**Dependence of the uniaxial stress of HfTi4N5 (R-3m) on strain along [11-20] under uniaxial stress**

A search was made for the strain along [11-20] under uniaxial stress that brought the uniaxial stress of HfTi4N5 (R-3m) to -2.417 GPa, within 0.500 GPa, using calculations with SevenNet-l3i5 in SevenNet. The calculations were restricted to -1.5, -0.75, +0.75 and +1.5 %, and no other settings were available.

A first calculation was carried out at +1.5 % and gave 4.678 GPa. The current value was too high, and because more stretching needs more tensile stress, the search turned to the side this implied. At +0.75 % the result was 2.369 GPa. A linear estimate from the last two runs placed the target near -0.80 %. The run was made at the closest available setting, -0.75 %, and gave -2.442 GPa. The value was within the tolerance, so the search concluded after three runs.

All runs from the preceding account are collected in the table below, in chronological order.

```
strain (%)  uniaxial stress (GPa)
1.5                         4.678
0.75                        2.369
-0.75                      -2.442
```